# Films that contain germanium with a specified ionisation energy

Which of the 13 films that contain germanium has an ionisation energy of 4.72 eV, to within 0.10 eV? Calculations with PBEsol in VASP answer this, taking one candidate at a time.

The table lists the band gap of each candidate as obtained in earlier calculations.

\begin{tabular}{lrrr}
\hline
candidate & crystal structure & film & band gap (eV) \\
\hline
GeSnO4(001) & P2\_1/c & 7.6 Å & 1.025 \\
SiGe2H(001) & – & 10 Å, H-capped, H at the surface & 0.862 \\
GeSn(100) & Pmma & 8.6 Å, H-capped & 0.599 \\
GeSnTe2(010) & Cm & 6.4 Å & 0.269 \\
Mg2Ge(111) & antifluorite & 3.7 Å & 0.645 \\
Ge4F(111) & – & 13 Å, H-capped, F at the surface & 0.162 \\
GeSe2(010) & Fdd2 & 21.6 Å & 1.379 \\
LiGeBO4(100) & I-4 & 9.0 Å & 3.403 \\
Al2Ge2O7(001) & C2/c & 4.6 Å & 3.285 \\
Ge2Sn(11-20) & P-3m1 & 6.3 Å, H-capped & 0.974 \\
SiGe(001) & C2/c & 13.9 Å, H-capped & 0.890 \\
Li2GePbS4(100) & I-42m & 13.0 Å & 2.000 \\
K3AuGe4(100) & Pmmn & 13.1 Å & 0.560 \\
\hline
\end{tabular}

Earlier results for films that contain germanium show that those with a larger band gap mostly have a higher ionisation energy. This guides the choice of the next candidate.

Calculation begins with Al2Ge2O7(001), which gives 6.61 eV. The result exceeds the target. The next candidate has a smaller band gap: Li2GePbS4(100) (2.000 eV), giving 6.23 eV. The value is above the target, which calls for a smaller band gap. SiGe(001), at 0.890 eV, gives 4.71 eV. With 4.71 eV, SiGe(001) meets the target of 4.72 eV after three runs.